# Finding the share of Se replaced by S that gives InSe (single layer) a target lattice parameter a

At which share of Se replaced by S does the lattice parameter a of InSe (single layer) reach 3.8599 Å, within 0.0080 Å? Calculations with vdW-DF-C09 in SIESTA answer this. Calculations are available only at the following settings: 0, 25, 50, 75 and 100 %.

Starting at 75 %, the run gives 3.9067 Å. The value is above the target, but the direction is not yet known, so we try 25 %. This gives 3.9896 Å. The last step went the wrong way, so 100 %, on the other side, comes next. It gives 3.8654 Å. This lies within the tolerance of the target, so the search ends after three runs.